A search of crystals of space group Amm2 for a given Young's modulus

The Young's modulus is to be calculated with MACE-MPA-0 in MACE, one crystal at a time, until one of 17 crystals of space group Amm2 is found with a value of 59.75 GPa, within 8.00 GPa.

Before the search starts, the volume per atom of the candidates is already available from earlier calculations. The values are collected here.

| candidate | volume per atom (Å³) |
|---|---|
| Ni2PdPtRu2Si3 | 12.91 |
| La2Zn3Pt3 | 20.69 |
| ZnBe3O4 | 8.65 |
| ScNbGa2Sb2 | 20.02 |
| IrMoO5 | 13.62 |
| Al4SiSnO10 | 10.39 |
| Hf3VCN3 | 11.20 |
| Mn3Cu3Sn2 | 14.90 |
| Hf3TiN2 | 14.77 |
| NiPt5SiGe3 | 15.66 |
| Co3Pd2MoSi3 | 12.39 |
| Ni2Cu3Ag | 12.62 |
| Ta3B2C | 11.90 |
| PdPt5Ge3 | 15.72 |
| ScNbGe2O6 | 14.31 |
| Ge3SnPb3C | 27.62 |
| Zn7CuO8 | 12.40 |

Among crystals of space group Amm2, a larger volume per atom has mostly gone together with a lower Young's modulus in earlier results. The search uses this as a guide.

The first candidate is Co3Pd2MoSi3, with a Young's modulus of 212.62 GPa. The result lies above the target, which points to a larger volume per atom. The next candidate is La2Zn3Pt3, with 20.69 Å³, and it gives 62.80 GPa. The result matches the target of 59.75 GPa within the tolerance, and this crystal is the one sought. The search ends after two runs.